Finding the wanted mean nearest-neighbour distance among crystals that contain nitrogen

We search 15 crystals that contain nitrogen for a mean nearest-neighbour distance of 2.01 Å, with a tolerance of 0.02 Å. Candidates are calculated one by one using PBE in SIESTA.

Each candidate's mean atomic mass is already available. The table lists it.

| candidate | mean atomic mass (u) |
|---|---|
| LiScN2F2 (P2_1/c) | 19.65 |
| Zr2TaWN2 (P4mm) | 95.88 |
| TiNbMo2N4 (Cm) | 48.59 |
| La2PN (P4/mmm) | 80.70 |
| ScGa2In3N6 (Cm) | 51.08 |
| ScAl2In3N6 (Cm) | 43.95 |
| Zr2CN (P4/mmm) | 52.12 |
| TaMo2N3 (R32) | 69.15 |
| ZrNb5N6 (R32) | 53.32 |
| Nb2N (P-31m) | 66.61 |
| Sc3AlN4 (C2/m) | 27.23 |
| LaGa2N3 (P-3m1) | 53.40 |
| InB2PN2 (Cm) | 32.57 |
| AlGaAsN (P3m1) | 46.41 |
| NbVN (P3m1) | 52.62 |

The search is guided by earlier results for crystals that contain nitrogen: where the mean atomic mass is higher, the mean nearest-neighbour distance is mostly larger too. We start with ScGa2In3N6 and obtain a mean nearest-neighbour distance of 2.05 Å. Since the value is above the target, the next choice is TiNbMo2N4, whose mean atomic mass is lower at 48.59 u. The result is 2.10 Å. TiNbMo2N4 does not follow the rule of thumb: its result lies further from the target. Other factors besides the mean atomic mass matter, so we continue. Since the value is above the target, the next choice is ScAl2In3N6, whose mean atomic mass is lower at 43.95 u. The result is 2.01 Å. This is the crystal the search was looking for.